Locating the biaxial strain in the (111) plane that gives LiHgP (half-Heusler) a chosen mean nearest-neighbour distance

Calculations with r2SCAN+D3(BJ), run in VASP 6.6.1, are used to find the biaxial strain in the (111) plane at which LiHgP (half-Heusler) has a mean nearest-neighbour distance of 2.6212 Å to within 0.0008 Å. The choice of setting is confined to 0, +1, +2 and +3 %.

A first run at +2 % yields 2.6162 Å.

Too low, but a single run cannot show which way to go. A second run at +1 % gives 2.6212 Å. The result is close enough to the target, and no further runs are needed.